We search for the strain along [100] under uniaxial stress that brings the mean nearest-neighbour distance of NiGe (Pnma) to 2.326 Å. The tolerance is 0.001 Å. All runs use r2SCAN in the unnamed plane-wave code. The runs are limited to -1.6, -0.8, 0, +0.8 and +1.6 %.

At 0 %, the first run yields 2.324 Å.
The current value is too low. The next setting follows from physics, because stretching a crystal usually moves its atoms apart. We choose +0.8 %. It yields 2.327 Å.
This is close enough to the target of 2.326 Å. The search is complete.
Between the runs, the interpolated setting for exactly 2.326 Å is about +0.533 %.